**Screening crystals of space group F-43m that contain oxygen by maximum zone-centre phonon frequency without LO shift**

The target is a maximum zone-centre phonon frequency without LO shift of 1006 cm⁻¹, with a tolerance of 10 cm⁻¹, among 13 crystals of space group F-43m that contain oxygen. Each candidate is calculated separately with SevenNet-l3i5 in SevenNet. The volume per atom of each candidate is already known from earlier calculations:

```
candidate   volume per atom (Å³)
SiGeO4                      19.1
BaSrTbTaO6                  15.4
CsClO4                      22.0
BaLaAgTeO6                  15.0
HfSiO4                      23.4
LiLaHfTiO6                  12.7
BaZrNbPbO6                  14.7
Cu4SiSnO8                   10.7
BaSrZrPbO6                  15.6
MgAl4CuO8                    9.8
TiSiO4                      21.0
BaLiBiTeO6                  13.1
CaNdTaZnO6                  12.8
```

Earlier results for crystals of space group F-43m that contain oxygen show that those with a larger volume per atom mostly have a higher maximum zone-centre phonon frequency without LO shift. That guides the choice of the next candidate.

1. The search begins with BaLaAgTeO6, which gives 662 cm⁻¹.
2. Too low. The next candidate is HfSiO4, whose volume per atom is larger at 23.4 Å³, and it gives 1053 cm⁻¹.
3. A linear estimate from the last two points places the target near a volume per atom of 22.4 Å³. The nearest candidate left is CsClO4 (22.0 Å³), which gives 1002 cm⁻¹.

That matches the target within the tolerance, so the search stops with this crystal.